The aim is to find, among 8 crystals that contain indium, one with a longitudinal speed of sound of 6.84 km/s, within 0.07 km/s. Candidates are calculated one by one with PBEsol in Quantum ESPRESSO. Known values of mean atomic mass for the candidates:

```
candidate  structure  mean atomic mass (u)
GaInN2            Cm                 53.14
AlGaIn2O6         R3                 42.23
YSc2InN4       I-4m2                 43.71
Sc6InSnC2      Fm-3m                 52.73
In2SbP          P3m1                 95.59
Y3InN4          R-3m                 54.70
GaIn3P4        P-43m                 67.26
TiInCu2      Heusler                 72.44
```

Among crystals that contain indium, a higher mean atomic mass mostly goes with a lower longitudinal speed of sound, according to earlier results. The search uses this.

Run 1 is In2SbP. Its longitudinal speed of sound is 3.93 km/s. The value is below the target, so Y3InN4 comes next. Its mean atomic mass, 54.70 u, is lower, and its result is 6.84 km/s. The target value 6.84 km/s is met by this crystal, and the search stops.